Finding a target density of states near the Fermi level among crystals of space group I422 that contain lead

Finding which of the 9 crystals of space group I422 that contain lead has a density of states near the Fermi level of 0.38 states/eV per atom, within 0.02 states/eV per atom, meant calculating the candidates one after the other, which I did with PBE in GPAW 26.7.0.

I started from the known mean atomic mass of each candidate, listed in the table below.

| candidate | mean atomic mass (u) |
|---|---|
| NiHgPb4 | 181.35 |
| CoAuPb4 | 180.78 |
| HgPtPb4 | 204.08 |
| AuPdPb4 | 188.70 |
| CoHgPb4 | 181.39 |
| AgAuPb4 | 188.94 |
| AuRhPb4 | 188.11 |
| HgRhPb4 | 188.72 |
| NiAuPb4 | 180.74 |

Among crystals of space group I422 that contain lead, a higher mean atomic mass has mostly gone with a lower density of states near the Fermi level in earlier results, which helped decide which candidate to try. My first choice was NiHgPb4, and its density of states near the Fermi level turned out to be 0.51 states/eV per atom. To bring the value down, the next candidate needed a higher mean atomic mass, so I took AuRhPb4 (188.11 u), which gave 0.54 states/eV per atom. The result for AuRhPb4 moved away from the target, against the rule of thumb, so the mean atomic mass is clearly not all that counts. I carried on with the search from there. Since the result was above the target, I moved to AgAuPb4, with a higher mean atomic mass of 188.94 u, and got 0.39 states/eV per atom. That makes this crystal the one being looked for, and the search stops here.